We look for a crystal among 11 crystals of space group P6_3/mmc whose mean nearest-neighbour distance is 2.504 Å, to within 0.040 Å. Each candidate is calculated separately with r2SCAN+D3(BJ)-ATM, using the unnamed plane-wave code. We already know the mean atomic mass of all candidates, as listed here.

<table>
<tr><th>candidate</th><th>mean atomic mass (u)</th></tr>
<tr><td>TaC</td><td>96</td></tr>
<tr><td>LiNbO2</td><td>33</td></tr>
<tr><td>MoN</td><td>55</td></tr>
<tr><td>LaZnTl</td><td>136</td></tr>
<tr><td>GaS</td><td>51</td></tr>
<tr><td>DyZnTl</td><td>144</td></tr>
<tr><td>InSe</td><td>97</td></tr>
<tr><td>LaCuO2</td><td>59</td></tr>
<tr><td>RbScO2</td><td>41</td></tr>
<tr><td>CuScO2</td><td>35</td></tr>
<tr><td>ScAuO2</td><td>68</td></tr>
</table>

Earlier results for crystals of space group P6_3/mmc show that those with a higher mean atomic mass mostly have a larger mean nearest-neighbour distance. This guides the choice of the next candidate.

The first calculation, for ScAuO2, gives 2.059 Å. The result is below the target. We therefore choose a candidate with a higher mean atomic mass, namely InSe (97 u), and obtain 2.645 Å. Linear estimate from the last two points: a mean atomic mass of about 90 u. The closest remaining candidate is TaC, at 96 u, and it yields 2.127 Å. At this point the protocol stops. The rule we followed, together with the results collected so far, places the mean atomic mass of the wanted crystal between 96 u and 97 u. No candidate that remains untried has a mean atomic mass in that interval. The nearest value we obtained was 2.645 Å, for InSe.